This search determines the biaxial strain in the (111) plane that brings the in-plane stress of GdBi (rock salt) to 1.22 GPa, within 0.10 GPa. Calculations use PBEsol and are performed in VASP. Runs are available only at the following settings: -1.6, -0.8, +0.8 and +1.6 %.

The initial calculation at −1.6 % yields −1.31 GPa.
Because more stretching needs more tensile stress, and the value obtained so far is too low, the search moves to −0.8 %. This run gives −0.65 GPa.
Assuming a linear dependence between the last two runs gives +1.47 %. The closest setting available, +1.6 %, yields 1.20 GPa.
The search is terminated: the tolerance is satisfied after three runs.